Which of 9 point defects in crystals that contain bromine has a gap between filled and empty levels of 1.17 eV, within 0.03 eV? The gap between filled and empty levels is calculated with r2SCAN+D3(BJ) in VASP for one candidate at a time.

The table below summarises the distance to the site's neighbours of the candidates, known from earlier calculations.

```
candidate	crystal structure	defect	mean distance to neighbours (Å)
SbBr3	R-3	Sn-doped, cell of 32 atoms	2.8107
Bi2BrClO2	P4mm	Cd-doped, cell of 24 atoms	2.3793
H6C6Br3N	P2_1/m	I-doped, cell of 32 atoms	2.1003
BeBr2	Ibam	25% Se	2.1933
BiSBr	Pnma	Se-doped, cell of 24 atoms	2.9287
NbBr4	C2/m	4.17% Te	2.6960
BrF3	Cmc2_1	25% Te	1.8960
InBrO	Pmmn	12.5% S	2.5763
BiBr3	C2/m	Sn-doped, cell of 32 atoms	2.7924
```

Earlier results for point defects in crystals that contain bromine show that those with a larger distance to the site's neighbours mostly have a smaller gap between filled and empty levels, which guides the choice among these candidates. First comes Cd-doped Bi2BrClO2, with a gap between filled and empty levels of 0.00 eV. The value falls short, so the choice falls on a smaller distance to the site's neighbours: BrF3 with 25% Te (1.8960 Å) yields 1.18 eV. The crystal thus meets the target within the tolerance, and the search ended.